### Searching crystals of space group Cmc2_1 for a wanted formation energy

We looked for a crystal with a formation energy of -1.75 eV/atom, give or take 0.05 eV/atom, among 9 crystals of space group Cmc2_1. Candidates were calculated one by one with AM05 in SIESTA 5.4.2. Earlier calculations have already provided the mean nearest-neighbour distance for all candidates. They are:

\begin{tabular}{lr}
\hline
candidate & mean nearest-neighbour distance (Å) \\
\hline
MgZn2O3 & 1.974 \\
Na2SiO3 & 1.860 \\
ZnCd2Te3 & 2.714 \\
MgTi2O5 & 1.918 \\
Ti2N2O & 1.845 \\
Ti2SN2 & 1.973 \\
MgHg2O3 & 2.054 \\
Na2NiO2 & 2.058 \\
Na2GeO3 & 1.952 \\
\hline
\end{tabular}

For crystals of space group Cmc2_1, earlier results point to a rule: a larger mean nearest-neighbour distance usually means a higher formation energy. That guides the choice of candidates.

1. First up is Na2NiO2. Its formation energy comes out at -1.19 eV/atom.
2. That is too high, so next comes a crystal with a smaller mean nearest-neighbour distance: Na2SiO3, at 1.860 Å. It gives -2.35 eV/atom.
3. Drawing a straight line through the last two points, the target should sit near a mean nearest-neighbour distance of 1.962 Å. Na2GeO3 is nearest among those left, with 1.952 Å, and comes out at -1.76 eV/atom.

This crystal is the one we were after, and the search ends.